For SiGeN2O (Cc), we seek the biaxial strain in the (100) plane at which the density equals 3.621 g/cm³ within 0.004 g/cm³, using PBE calculations in VASP 6.6.1. For reference, the available settings are 0, +0.5, +1 and +1.5 %, and no others.

The search starts at +1.5 %, with a result of 3.563 g/cm³.

So far the result is too low, and stretching a crystal usually lowers its density. The search therefore continues with +0.5 %, and the value becomes 3.619 g/cm³.

The value is now close enough to 3.621 g/cm³, and the search ends after two runs.